The search determines the share of Si replaced by Se at which the gap between filled and empty levels of SiO2 (rutile) reaches 2.1 eV to within 0.2 eV, using PBEsol calculations in CP2K 2026.2. Structural relaxation preceded the calculations and was done with HSE06. Values exist only at 0, 6.25, 12.5 and 25 %, with no intermediate settings.

At 12.5 % the result is 3.2 eV. To learn which way lowers the value, which is too high, a second run at 25 % follows, with 2.2 eV. The target of 2.1 eV is thus met within the tolerance.